The aim here is to find the strain along [001] under uniaxial stress at which the phonon-limited electron mobility at 300 K across the stress of Ge (diamond) equals 5550 cm²/(V s) to within 600 cm²/(V s). The calculations use r2SCAN as implemented in VASP 6.6.1. The mobility also draws on other calculations: HSE06 bands from VASP, and GGA electron–phonon couplings from Quantum ESPRESSO. Calculations are available only at -1, 0, +1 and +2 %.

The search starts at 0 %, where the result is 3895 cm²/(V s). This is too low, and a single run does not show which direction raises it, so a second run is made at -1 %. It gives 3886 cm²/(V s).

Since the step took the result further from the target, the next run goes the opposite way, to +1 %. The result is 5274 cm²/(V s). This lies within the tolerance, and the search ends after three runs.